## Solving for biaxial strain in the (111) plane: the maximum zone-centre phonon frequency without LO shift of ZnO (zinc blende)

The task: find the biaxial strain in the (111) plane at which ZnO (zinc blende) has a maximum zone-centre phonon frequency without LO shift of 355 cm⁻¹, to within 2 cm⁻¹. We compute with PET-OMat-S in UPET. The set of possible settings consists of -1.5, 0, +1.5 and +3 % and nothing in between.

The first run, at +1.5 %, gives 351 cm⁻¹.

This falls short of the target, and one point cannot tell the direction. A second run at -1.5 % gives 378 cm⁻¹.

Between -1.5 % and +1.5 % the value crosses the target, so we pick 0 %. The result is 361 cm⁻¹.

Between the neighbouring settings 0 % and +1.5 % the result passes the target 355 cm⁻¹, but neither run lands within the tolerance. Of the two, +1.5 % gives the closer value, 351 cm⁻¹. Interpolating linearly, we place the target at roughly +0.9 %.